Search for a specific effective electron mass among crystals of space group Cm

The aim was to find, among 8 crystals of space group Cm, a crystal whose effective electron mass is 0.096 mₑ to within 0.002 mₑ. Each candidate was calculated separately using PBEsol+D3(BJ) in GPAW. Before these calculations, the structures were relaxed with a different method, r2SCAN.

The band gap of each candidate is known from earlier calculations and is listed below.

| candidate | band gap (eV) |
|---|---|
| Al3In3As5P | 0.7 |
| AlGa2In3P6 | 0.9 |
| AlGa2As2P | 1.3 |
| Al3In3AsP5 | 1.4 |
| Ga3InAsP3 | 0.9 |
| AlInAsP | 1.0 |
| Ga3InSbP3 | 0.4 |
| AlInAs2 | 0.6 |

Among crystals of space group Cm, a larger band gap has generally gone together with a larger effective electron mass in earlier results. The selection here is guided accordingly. The first candidate is Ga3InSbP3, with a calculated effective electron mass of 0.066 mₑ. Since the result is below the target, I chose a crystal with a larger band gap, namely AlInAs2 (0.6 eV), which gave 0.051 mₑ. The result for AlInAs2 moved away from the target, against the rule of thumb, so the band gap is evidently not all that counts. Since the result is below the target, I chose a crystal with a larger band gap, namely AlInAsP (1.0 eV), which gave 0.095 mₑ. This crystal is accordingly the one that was being looked for, and no further candidates need to be examined.